At what biaxial strain in the (001) plane does the maximum zone-centre phonon frequency without LO shift of SnO (P4/nmm) reach 411 cm⁻¹, to within 3 cm⁻¹? In this example we answer that question with rVV10 calculations in the unnamed plane-wave code. We are limited to a fixed set of settings here, namely -2, -1, 0, +1 and +2 %, so no other values can be chosen.

Starting at 0 %, we obtain 429 cm⁻¹. The value is too high, but with only one run we do not yet know which direction to take. A second run at +1 % gives 412 cm⁻¹. This is near enough to 411 cm⁻¹, so we stop after two runs.